### Searching crystals of space group R-3 for a desired maximum zone-centre phonon frequency without LO shift

Among 12 crystals of space group R-3, we look for one with a maximum zone-centre phonon frequency without LO shift of 256.46 cm⁻¹, within 20.00 cm⁻¹, calculating the maximum zone-centre phonon frequency without LO shift with r2SCAN in the unnamed plane-wave code for one candidate at a time.

Earlier calculations give the volume per atom for every candidate, as summarised in the following table.

| candidate | volume per atom (Å³) |
|---|---|
| PdSnBr6 | 28.883 |
| LiTaO3 | 11.172 |
| LiAuF6 | 12.130 |
| Al3GaO6 | 9.257 |
| MgSnSe3 | 24.643 |
| ZnSnO3 | 11.398 |
| TiZnF6 | 12.913 |
| NbGaBr6 | 31.651 |
| MgTiF6 | 14.135 |
| NbGaF6 | 22.645 |
| HfCdO3 | 13.138 |
| La2ScInO6 | 13.677 |

We are guided by earlier results for crystals of space group R-3, in which a larger volume per atom mostly came with a lower maximum zone-centre phonon frequency without LO shift.

We begin with PdSnBr6, whose maximum zone-centre phonon frequency without LO shift comes out at 170.27 cm⁻¹. Since the value is too low, the next candidate should have a smaller volume per atom. We chose MgSnSe3, with 24.643 Å³, and found 245.46 cm⁻¹. This is close enough to 256.46 cm⁻¹ to satisfy the tolerance, and we take this crystal as the result.